We want a crystal with a formation energy of -0.21 eV/atom, give or take 0.03 eV/atom, from a set of 13 crystals that contain rhenium. Each candidate gets its own rVV10 calculation in VASP.

The table below gives the mean atomic mass of each candidate, which is known beforehand.

```
candidate   structure  mean atomic mass (u)
Re3WSe6S2        P3m1                106.70
Re3WTe6Se2       P3m1                138.83
ReMoTe4            Pm                132.09
ReSnSe2S2       P-3m1                 87.83
Re2TeSe2S        P3m1                115.00
TaReTeSe3        P3m1                121.95
Re3WTe3Se5       P3m1                126.68
ReWTeS3        P2_1/m                 98.97
Re3WTe4S4        P3m1                115.09
CrReS4          P-6m2                 61.07
ReBrN           P-6m2                 93.37
ReMoO6         P2_1/m                 47.27
ReMoTe2S2        P3m1                100.25
```

In earlier results for crystals that contain rhenium, the formation energy was mostly higher where the mean atomic mass was higher. This helps decide which candidate to try. Candidate one is Re3WTe3Se5, which gives 0.02 eV/atom. That is too high, so next is a crystal with a lower mean atomic mass. This is Re3WTe4S4, at 115.09 u, and it gives -0.11 eV/atom. By a linear estimate, the target needs a mean atomic mass of about 106.17 u. Among the remaining crystals, Re3WSe6S2 is closest at 106.70 u. Its result is -0.22 eV/atom. This is the one. No further candidates are needed.